Locating a wanted electron affinity among films that contain indium

Calculations with PBE+D3 in CP2K search 8 films that contain indium for an electron affinity of 3.730 eV, within 0.030 eV, one candidate at a time. The following table reports the mean nearest-neighbour distance of each candidate as known from earlier calculations.

| candidate | crystal structure | film | mean nearest-neighbour distance (Å) |
|---|---|---|---|
| GaInSbP(11-20) | R3m | 4.2 Å | 2.464 |
| InP(10-10) | wurtzite | 10.8 Å | 2.534 |
| InSb(11-20) | wurtzite | 9.4 Å | 2.845 |
| GaIn2Sb3(010) | Imm2 | 6.8 Å | 2.780 |
| In3Sb2As(010) | Imm2 | 6.9 Å | 2.757 |
| Ga2In2AsPN2(11-20) | – | 8 Å, P at the surface | 2.089 |
| Ga2In2SbAsN2(11-20) | – | 8 Å, Sb at the surface | 2.123 |
| GaInAsN(11-20) | – | 8 Å, As at the surface | 2.102 |

Earlier results indicate that, within films that contain indium, the electron affinity is mostly smaller where the mean nearest-neighbour distance is larger. This trend guides the selection. We begin with Ga2In2AsPN2(11-20) and obtain 4.653 eV. Since the value is too high, the search moves to GaIn2Sb3(010), whose mean nearest-neighbour distance is larger at 2.780 Å. Its result is 4.406 eV. The value lies above the target, and InSb(11-20), with a larger mean nearest-neighbour distance of 2.845 Å, comes next. The calculation yields 3.712 eV. This meets the target of 3.730 eV, so this crystal is the one sought.